# Adjustment of the strain along [001] under uniaxial stress to reach a chosen minimum direct gap for PtS (P4_2/mmc)

The aim here is to find the strain along [001] under uniaxial stress at which PtS (P4_2/mmc) has a minimum direct gap of 0.78 eV, within 0.02 eV, using r2SCAN calculations in GPAW. Runs are possible at -1.5, 0, +1.5 and +3 % and at no other setting.

The search begins with a run at +3 %. The result is 0.48 eV. With the first run at the limit of the range giving too low a value, the remaining settings all lie on one side of it. Of these, +1.5 % is taken next. The result is 0.59 eV. A linear estimate from the last two results puts the target at roughly -1.1 %, so the next run is at -1.5 %. It gives 0.79 eV. This lies within the tolerance, so the search ends.